Setting the pressure to reach a chosen minimum direct gap in BaSeO4 (F-43m)

We want to find the pressure at which the minimum direct gap of BaSeO4 (F-43m) reaches 3.452 eV, within 0.009 eV. We answer this with calculations using PBEsol in VASP. The runs are limited to 0, 2.5, 5, 7.5 and 10 GPa.

The first run is at 0 GPa. It gives 3.351 eV.

The search started at one end of the range, and the result was too low. That leaves only the settings on one side. I chose 5 GPa for the next run. The result was 3.453 eV.

So the target of 3.452 eV is met within the tolerance. It took two runs.

Between the runs, interpolation gives about 4.95 GPa for exactly 3.452 eV.